The aim is to set the biaxial strain in the (0001) plane so that BiSe (P-3m1) reaches a volume per atom of 28.397 Å³, to within 0.020 Å³. Calculations with LDA in CP2K 2026.2 are used for this. Runs are only possible at 0, +0.5, +1 and +1.5 %.

We start at 0 %. The result is 28.276 Å³.

So far the value is too low. Since stretching a crystal usually gives it more volume, the search moves to +0.5 %. The result is 28.393 Å³. The target is met, so the search finishes.